**A search among crystals of three elements for a wanted effective electron mass**

Calculations with LAK in VASP 6.6.1 are used to search 9 crystals of three elements. The target is an effective electron mass of 0.41 mₑ, with a tolerance of 0.02 mₑ. One candidate is calculated at a time. The crystal structures had been relaxed beforehand with r2SCAN.

Earlier calculations give the band gap for every candidate. The following table lists them.

| candidate | structure | band gap (eV) |
|---|---|---|
| ZrHfO4 | P2_12_12 | 5.050 |
| Zn4HgTe5 | I-4 | 1.445 |
| AlSbO4 | P3_121 | 3.542 |
| CaIn2O4 | spinel | 2.792 |
| Si4Ge5Sn | Cm | 0.800 |
| NaSbO3 | Cmcm | 1.903 |
| SiSn3O8 | P-4m2 | 2.950 |
| Y2Zr2O7 | Fd-3m | 3.514 |
| ScInN2 | P4/nmm | 1.108 |

Earlier results suggest a rule that holds for crystals of three elements. Where the band gap is larger, the effective electron mass is mostly larger as well. We follow this rule in choosing candidates.

1. First, AlSbO4 is calculated. Its effective electron mass is 0.46 mₑ.
2. The result lies above the target. We therefore turn to a crystal with a smaller band gap: Y2Zr2O7, at 3.514 eV. Its value is 0.78 mₑ.
3. This result for Y2Zr2O7 runs against the rule of thumb. Other factors besides the band gap play a part. The search proceeds. To come down, we choose CaIn2O4, whose band gap is smaller, at 2.792 eV. Its result is 0.31 mₑ.
4. Drawing a straight line through the last two points, we expect the target at a band gap of roughly 2.946 eV. We take SiSn3O8 (2.950 eV), the nearest remaining. The result is 0.41 mₑ.

The search is complete after four runs. This is the crystal sought.